The task is to identify which of 13 silver-doped crystals has a substitution energy of 4.113 eV, within 0.100 eV. The substitution energy is calculated with PBEsol in VASP, one candidate at a time. The distance to the site's neighbours of each candidate is known from earlier calculations and is listed below.

```
candidate  crystal structure                      defect  mean distance to neighbours (Å)
KMgAs                 P6_3mc  Ag-doped, cell of 24 atoms                            2.568
Al4CuPt                 I422  Ag-doped, cell of 24 atoms                            2.631
AlPtMo6                 Pm-3  Ag-doped, cell of 32 atoms                            2.788
Re2C                P6_3/mmc  Ag-doped, cell of 24 atoms                            2.292
ScAuSi                 P-6m2  Ag-doped, cell of 24 atoms                            2.491
MgZnSi2O6                 R3  Ag-doped, cell of 40 atoms                            2.119
Co                     Fd-3m  Ag-doped, cell of 24 atoms                            2.762
Ba6Ni5O15                R32  Ag-doped, cell of 26 atoms                            2.144
Mg3ZnS4                Pm-3m  Ag-doped, cell of 32 atoms                            2.666
Ti2VPt               Heusler  Ag-doped, cell of 32 atoms                            2.718
SrMg2Sb2               P-3m1  Ag-doped, cell of 30 atoms                            2.864
PtIrSi2               P2_1/m  Ag-doped, cell of 32 atoms                            2.668
MgGaAu                 P-62m  Ag-doped, cell of 27 atoms                            2.735
```

The choice of candidates is guided by earlier results for silver-doped crystals, in which a larger distance to the site's neighbours mostly accompanies a lower substitution energy.

The first candidate is Ag-doped ScAuSi, with a calculated substitution energy of 0.916 eV.

As the result falls short of the target, the next candidate should have a smaller distance to the site's neighbours. Ag-doped Ba6Ni5O15, at 2.144 Å, is chosen and yields 3.369 eV.

The value is below the target. A smaller distance to the site's neighbours is therefore sought, and Ag-doped MgZnSi2O6 (2.119 Å) is calculated next, giving 4.043 eV.

Accordingly, this is the crystal sought, and the search is concluded.